At which biaxial strain in the (001) plane does the density of ZnCu2SnSe3S (Cm) reach 5.320 g/cm³, within 0.007 g/cm³? Calculations with PBE+D3 in CP2K answer this. The available settings are 0, +1, +2 and +3 %, and no others.

The first run is at 0 %. It gives 5.377 g/cm³.

The value so far is too high. We know that stretching a crystal usually lowers its density. So the next setting is +1 %. It gives 5.339 g/cm³.

The direction was right, but the step was too short. So we go on to +3 %. The result is 5.273 g/cm³.

A straight line through the last two runs reaches the target at about +1.6 %. The nearest available setting is +2 %. It gives 5.305 g/cm³.

No available setting hits 5.320 g/cm³. It lies between the results for +1 % and +2 %, and both are outside the tolerance. The best is +2 %, with 5.305 g/cm³. A straight line between the two results gives about +1.6 %.